So here's the problem: of 11 films with (100) faces, which one has an electron affinity of 2.822 eV, to within 0.070 eV? We'll compute the electron affinity one candidate at a time, with PBE in Quantum ESPRESSO. From earlier calculations, we already know the band gap of each candidate:

| candidate | crystal structure | film | band gap (eV) |
|---|---|---|---|
| HfGeO4(100) | I-4m2 | 5.8 Å | 2.44 |
| SrBr2(100) | Pnma | 11.5 Å | 4.44 |
| Zn5TeSeS3(100) | Imm2 | 4.0 Å | 1.81 |
| Sn4PbSe5(100) | I4/mmm | 8.6 Å | 0.84 |
| SrCaTi2O6(100) | I-42m | 8.2 Å | 2.43 |
| TiSiO4(100) | Pmn2_1 | 4.2 Å | 0.54 |
| GaInSbAs(100) | Pmm2 | 6.6 Å | 0.15 |
| Cd3Se2S(100) | I-4m2 | 4.3 Å | 1.89 |
| Cd3Hg2Te4Se(100) | I-4m2 | 9.3 Å | 0.88 |
| Si2CN4(100) | Aea2 | 13.8 Å | 3.76 |
| Al2PN(100) | P-4m2 | 16.0 Å | 0.72 |

Earlier results for films with (100) faces show that those with a larger band gap mostly have a smaller electron affinity. That gives us a way to choose the next candidate.

First we calculate Al2PN(100). The result is 4.133 eV. We're over the target, so the next candidate should have a larger band gap. HfGeO4(100) has 2.44 eV, and it comes out at 3.977 eV. The value is above the target, so we move to Si2CN4(100), with its larger band gap of 3.76 eV. It gives 2.830 eV. So this crystal is the match, and the search ends after three runs.